To find which of 10 crystals that contain selenium reaches a minimum direct gap of 1.42 eV within 0.05 eV, the minimum direct gap is calculated for one candidate after another with PBEsol in GPAW 26.7.0. Geometries were taken from a prior relaxation with PBE. Known values of mean atomic mass for the candidates:

```
candidate           mean atomic mass (u)
ZnCd3Se4 (P3m1)                    89.81
Pb4Te2SeS (Pmm2)                  149.38
MgCd3Te2Se2 (P3m1)                 96.83
MgCd2SnSe4 (Pmm2)                  85.46
Mg2Pb4SeS5 (P3m1)                  93.06
MgCdSeS (Pmm2)                     61.94
Bi2Sb2Te5Se (Pm)                  137.85
KNaH2Se2 (Pm)                      37.01
Zn2SeS (P-4m2)                     60.45
GeSnSb4Se8 (Cm)                    93.58
```

For crystals that contain selenium, previous results link a higher mean atomic mass to a smaller minimum direct gap in most cases, which informs the next choice.

Run 1 is KNaH2Se2. Its minimum direct gap is 2.17 eV. The value is above the target, so MgCd2SnSe4 comes next. Its mean atomic mass, 85.46 u, is higher, and its result is 1.32 eV. The result falls short of the target. Next is a crystal with a lower mean atomic mass, MgCdSeS (61.94 u), which gives 1.44 eV. It matches the target of 1.42 eV. Search complete after three runs.